Which of the 9 crystals of space group C2/m reaches a minimum direct gap of 3.1 eV, within 0.2 eV, follows from calculations with G0W0@PBEsol in VASP, run for one candidate at a time. The geometries rest on a prior relaxation with r2SCAN, a different method from the one used for the values. Each candidate comes with a known mean atomic mass, given below.

```
candidate   mean atomic mass (u)
Si                         28.09
Sc2AlIn3N6                 45.45
InCu7O4                    51.97
Si3GeO8                    23.74
Y2Ti2O7                    35.05
YAl3O6                     26.58
AlGa2Ag3O6                 48.84
TlCu7O4                    59.43
C                          12.01
```

In earlier results for crystals of space group C2/m, the minimum direct gap is mostly smaller when the mean atomic mass is higher. The candidates are chosen with this in mind.

InCu7O4 comes first and gives 0.7 eV.

The result falls short of the target. The search moves to a lower mean atomic mass and takes Y2Ti2O7 (35.05 u), which gives 6.2 eV.

By a linear estimate, the target corresponds to a mean atomic mass of about 44.59 u. Of the candidates left, Sc2AlIn3N6 with 45.45 u comes closest and returns 3.1 eV.

This crystal is the one the search looks for, so the search stops here.